Which of 10 single layers has a band gap of 2.38 eV, within 0.10 eV? The band gap is computed one candidate at a time with vdW-DF-cx in VASP 6.6.1.

The mean nearest-neighbour distance of every candidate is already known from previous calculations:

| candidate | mean nearest-neighbour distance (Å) |
|---|---|
| GeSnSe4 | 2.6136 |
| GeSnO4 | 1.9790 |
| CdSnSe2 | 2.6387 |
| InSbSe3 | 2.7674 |
| CdSnTe2 | 2.8225 |
| WS2 | 2.4072 |
| GeSnTe4 | 2.8546 |
| GeSb2Te3S | 2.8747 |
| SnO | 2.1410 |
| TiSeS | 2.4509 |

Going by past results for single layers, those with a larger mean nearest-neighbour distance mostly show a smaller band gap, and the candidate is chosen accordingly.

1. The first candidate is GeSnSe4, with a band gap of 0.18 eV.
2. As the value fell short of the target, GeSnO4, whose mean nearest-neighbour distance is smaller at 1.9790 Å, was calculated next and gave 2.86 eV.
3. Joining the last two results by a straight line, the target falls at a mean nearest-neighbour distance of about 2.0927 Å. Next is SnO, at 2.1410 Å: 2.43 eV.

This crystal fits, so the search stops.